Calculations at the r2SCAN level in the unnamed code were used to locate the uniaxial strain along z at which BN (zinc blende) attains a minimum direct gap of 9.39 eV, to within 0.02 eV. Runs can be carried out only at 0, +0.5, +1, +1.5, +2, +2.5 and +3 %, with no intermediate settings.

At 0 %, the initial run returns 9.59 eV. With the first run placed at one end of the range of settings and its result too high, all remaining candidates lie on a single side. Among them, +1 % comes next, and it gives 9.48 eV. From a straight line through the last two points, the target should lie at roughly +1.82 %. The run at +2 %, the nearest setting available, yields 9.38 eV. This value is within the tolerance, so the search ends after three runs.

A full record of these runs, arranged in the order in which they were performed, is given in the table that follows.

```
strain (%)  minimum direct gap (eV)
0                              9.59
1                              9.48
2                              9.38
```